To locate the pressure that brings the lattice parameter a of RuSe2 (Pa-3) to 5.901 Å (tolerance 0.003 Å), we carried out a series of PBEsol calculations with VASP 6.6.1. Calculations are available only at the following settings: 0, 1.5, 3, 4.5 and 6 GPa.

The first setting, 4.5 GPa, gives a value of 5.868 Å.

It is known that pressure usually shortens the lattice parameters. As the value so far was too low, the search moved to 1.5 GPa, where the result was 5.901 Å.

The tolerance is thus satisfied, and the search terminates after two runs.